We sought the biaxial strain in the (0001) plane at which the band gap of HgTe (P3_221) reaches 0.818 eV, within 0.010 eV, using PBE calculations in VASP. Runs can be carried out only at -2, -1, 0, +1 and +2 %, with no intermediate settings.

The first run, at -1 %, gives 0.591 eV. This is too low, and since a single run does not show which direction to take, a second run was made at 0 %, giving 0.663 eV. The linear estimate based on the last two runs is about +2.2 %, and the closest setting that can be used, +2 %, gives 0.818 eV. This value is within the tolerance, so the search ends after three runs.